We want to know at what biaxial strain in the (10-10) plane the strain normal to the plane of B13C2 (R-3m) comes to 0.678 %, give or take 0.070 %. To find out, we run MACE-MPA-0 in MACE. The available settings are -1.5, -0.75, +0.75 and +1.5 %. Nothing in between can be computed.

We start at +1.5 % and get −0.730 %. A value that is too low has to be corrected, and because a crystal that is stretched in a plane usually gets thinner across it, the correction means going to +0.75 %. That run gives −0.371 %. Fitting a straight line to the last two points gives about −1.44 %. The closest setting we can use is −1.5 %, with a result of 0.702 %. That is close enough to 0.678 %, and the search ends after three runs.